This search looks for the pressure that brings the bulk modulus of Sc (hcp) to 74.0 GPa within 1.0 GPa, using VASP with PBEsol. The settings available for a run are 0, 2, 4 and 6 GPa, and nothing in between.

Our first setting is 0 GPa, which gives 57.5 GPa. With the first run at the end of the range already too low, every remaining candidate lies on one side. The workflow picks 4 GPa and obtains 70.4 GPa. From the last two runs, a linear estimate lands at about 5.1 GPa. The closest setting we have is 6 GPa. There the value is 76.5 GPa. Neither 4 GPa nor 6 GPa gives a result within the tolerance, although the target 74.0 GPa lies between them and no setting sits in between. We report 6 GPa as the closest, with 76.5 GPa. Drawing a straight line between the two results suggests the target would be reached near 5.2 GPa.